Searching crystals of two elements for a given Debye temperature

The aim is to find, among 13 crystals of two elements, a crystal with a Debye temperature of 528.08 K within 10.00 K. Candidates are calculated one after another with PBEsol in VASP.

Earlier calculations give the mean nearest-neighbour distance for every candidate, as shown in the table.

| candidate | structure | mean nearest-neighbour distance (Å) |
|---|---|---|
| HfSe2 | P2_1/c | 2.6413 |
| NbMo | Cmmm | 2.7527 |
| ThCu2 | P6/mmm | 2.6842 |
| PbS | rock salt | 2.9514 |
| MgAg | R-3m | 2.8843 |
| La3In | Cu3Au type | 3.5135 |
| NiCu2 | Immm | 2.4803 |
| HfBe | CsCl type | 2.6766 |
| NbRu | P4/mmm | 2.7244 |
| Au3Pb | Cu3Au type | 3.0252 |
| ZnSe | P4_2/mnm | 2.4207 |
| BaPd | Cmcm | 3.0195 |
| OsS2 | Pa-3 | 2.2807 |

Among crystals of two elements, a larger mean nearest-neighbour distance mostly goes with a lower Debye temperature, according to earlier results. The search uses this to choose the next candidate.

1. For NbMo, the first candidate, the calculated Debye temperature is 386.77 K.
2. The value falls short of the target, so the next choice is NiCu2, whose mean nearest-neighbour distance is smaller at 2.4803 Å. Its result is 414.24 K.
3. Since the value is too low, we turn to OsS2, with a smaller mean nearest-neighbour distance of 2.2807 Å. The result is 529.96 K.

This crystal meets the target within the tolerance, which ends the search after three runs.